We look among 10 crystals that contain rubidium for a band gap of 1.03 eV, within 0.20 eV. The band gap is computed for a single candidate at a time, using mBJ in VASP. The atom positions and cell shapes come from an earlier relaxation with r2SCAN.

The mean atomic mass of every candidate is already known. The table lists it.

<table>
<tr><th>candidate</th><th>structure</th><th>mean atomic mass (u)</th></tr>
<tr><td>RbGeI3</td><td>R3m</td><td>107.76</td></tr>
<tr><td>RbZnF3</td><td>cubic perovskite</td><td>41.57</td></tr>
<tr><td>RbAlC2O6</td><td>R-3</td><td>23.25</td></tr>
<tr><td>RbCdP</td><td>P4/nmm</td><td>76.28</td></tr>
<tr><td>Rb2AgBiCl6</td><td>Fm-3m</td><td>70.05</td></tr>
<tr><td>Rb2KInF6</td><td>Fm-3m</td><td>43.88</td></tr>
<tr><td>Rb3TaO8</td><td>I-42m</td><td>47.11</td></tr>
<tr><td>Rb2InAgCl6</td><td>Fm-3m</td><td>60.63</td></tr>
<tr><td>Rb2CaH4</td><td>I4/mmm</td><td>30.72</td></tr>
<tr><td>CsRbAgBiF6</td><td>F-43m</td><td>64.92</td></tr>
</table>

A rule of thumb guides the next pick. In earlier results for crystals that contain rubidium, those with a higher mean atomic mass mostly have a smaller band gap.

We start with Rb2KInF6. The result is 8.74 eV.

To bring the value down, we need a higher mean atomic mass. RbGeI3 has 107.76 u and gives 1.14 eV.

This crystal is the one that was sought, and the search stops.